This brief records a search among 12 crystals that contain nitrogen for a band gap of 2.60 eV (tolerance 0.10 eV). Each candidate is calculated in turn with FLEUR at the LDA level. All calculations start from geometries previously relaxed with PBE. The mean atomic mass of each candidate is already known and is listed below.

```
candidate  structure  mean atomic mass (u)
Al2Ga3N5       I-4m2                  33.3
Zr3Si3N8        R-3m                  33.6
Sc7InN8         P2/m                  33.8
AlBN2          P-4m2                  16.5
GaAlN2         P-4m2                  31.2
TaNbN2         P-6m2                  75.5
TiPbN2         P-6m2                  70.8
MgSnN2          P3m1                  42.8
AlGaAsN         P3m1                  46.4
TaNb3N4         Pmm2                  64.5
ScGaN2          R-3m                  35.7
Sc3In2N5        C2/m                  43.5
```

Earlier results for crystals that contain nitrogen show that those with a higher mean atomic mass mostly have a smaller band gap. This relation guides the choice of the next candidate.

For the first candidate, TiPbN2, the band gap comes out as 0.00 eV. The last value being too low, GaAlN2 follows, with a lower mean atomic mass of 31.2 u. It returns 2.65 eV. The result for GaAlN2, 2.65 eV, is within tolerance, completing the search after two runs.